Search over strain along [100] under uniaxial stress for a chosen transverse strain of In5As2P3 (I-4m2)

For In5As2P3 (I-4m2), the strain along [100] under uniaxial stress that gives a transverse strain of 0.29 %, within 0.03 %, is sought with MACE-MPA-0 calculations in MACE. Available settings for runs: -1, -0.5, +0.5 and +1 %, and none in between.

The search starts at +1 % and gets −0.31 %. It is known that a crystal that is stretched in one direction usually shrinks across it. With the current value too low, the next setting is −0.5 %, giving 0.15 %.

A linear estimate from the last two runs puts the target near −0.96 %. The closest setting, −1 %, yields 0.31 %. That meets the target: at −1 %, the result is 0.31 %, against 0.29 %, after three runs.